Calculations with PBE in VASP were used to locate the share of Ta replaced by Bi at which the lattice parameter b of Ta3CN2 (Amm2) came to 9.5174 Å, within 0.0100 Å. Only the settings 0, 5.56, 8.33 and 16.67 % were available for the calculations.

A first calculation was performed at 8.33 % and yielded 9.4392 Å.
The value so far was too low, so a second calculation was performed at 5.56 % to determine the direction. This gave 9.3557 Å.
The previous step moved away from the target. A run on the opposite side, at 16.67 %, yielded 9.5228 Å.
The result was accordingly accepted as matching the target of 9.5174 Å, and the search was stopped.
Interpolating between the runs gave about 16.13 % as the setting for exactly 9.5174 Å.